Crystals that contain scandium and their maximum zone-centre phonon frequencies without LO shift: finding a match

Let's find which of 9 crystals that contain scandium reaches a maximum zone-centre phonon frequency without LO shift of 465.22 cm⁻¹, within 20.00 cm⁻¹. The maximum zone-centre phonon frequency without LO shift of each candidate comes from SevenNet-0 in SevenNet 0.13.0, one at a time.

The table below lists the volume per atom for every candidate, taken from earlier calculations.

```
candidate           volume per atom (Å³)
Sc2TaNbO8 (P2)                      12.0
Y2Sc3InN6 (Cm)                      12.9
Sc2GaInSe6 (R3)                     24.6
ScAuF4 (R-3m)                       14.0
YScAl2N4 (Cm)                       11.2
ScAlAsP (Pmm2)                      24.7
BaSc2HfO6 (P4/mmm)                  13.1
LuYSc2O6 (P-6m2)                    13.6
ScInO3 (P6_3/mmc)                   13.2
```

Earlier results for crystals that contain scandium show that those with a larger volume per atom mostly have a lower maximum zone-centre phonon frequency without LO shift. That gives us a way to choose the next candidate.

First we calculate ScInO3. The result is 598.80 cm⁻¹. Since that's too high, we look for a larger volume per atom. For ScAuF4 the volume per atom is 14.0 Å³, and the result is 459.50 cm⁻¹. Since the result is within the tolerance of the target value, this is the crystal we wanted.